This search varies the pressure for SrBi2O6 (P-31m) until its change in volume per atom comes within 0.4 % of −8.3 %. Each run uses MACE-MPA-0 in MACE. Runs are possible only at 3, 6, 9 and 12 GPa.

The first run, at 3 GPa, gives −4.6 %. The first run sits at an end of the available range, and its value is too high. This leaves settings on one side only. The next run uses 9 GPa and gives −11.1 %. The last two runs, joined by a straight line, point to about 6.4 GPa. The next run, at 6 GPa, the nearest available setting, gives −8.2 %. This meets the target of −8.3 % within the tolerance, and the search stops.